This memo tracks a search on Ba4Zr3SnO12 (P4/mmm). The biaxial strain in the (001) plane is varied until the minimum direct gap is 5.365 eV within 0.020 eV. All runs use PBE0@PBE in GPAW. Structures were not relaxed in these runs. They had been relaxed earlier with PBEsol. Runs are possible at -2, -1, 0, +1 and +2 % only.

We begin at +2 % and get 5.284 eV. Too low on the first run, which used an end setting. The remaining settings all lie on one side. Next: +1 %. Result: 5.371 eV. The target was 5.365 eV. This result is within the tolerance, so the search stops.